One candidate at a time, the effective electron mass of 9 crystals of space group Cm is calculated with PBE in CP2K until one lies within 0.040 mₑ of 1.217 mₑ. Earlier calculations give the minimum direct gap of each candidate, as listed below.

<table>
<tr><th>candidate</th><th>minimum direct gap (eV)</th></tr>
<tr><td>LaLuY2O6</td><td>3.6</td></tr>
<tr><td>ZrTa2CdO8</td><td>3.3</td></tr>
<tr><td>Sc2GaN3</td><td>1.8</td></tr>
<tr><td>GeSnSb4S8</td><td>0.5</td></tr>
<tr><td>HfTi3O8</td><td>2.6</td></tr>
<tr><td>AlGaIn4P6</td><td>0.8</td></tr>
<tr><td>MgCd2Te2Se</td><td>0.8</td></tr>
<tr><td>NaLaZr2O6</td><td>3.8</td></tr>
<tr><td>VGaSb4S10</td><td>0.7</td></tr>
</table>

Among crystals of space group Cm, a larger minimum direct gap has mostly gone with a larger effective electron mass in earlier results. The choice of candidates follows this trend.

1. The search opens with GeSnSb4S8, which gives 0.178 mₑ.
2. Since the result is below the target, the next candidate has a larger minimum direct gap. The choice is LaLuY2O6 (3.6 eV), which gives 1.190 mₑ.

With this result, the crystal sought has been found.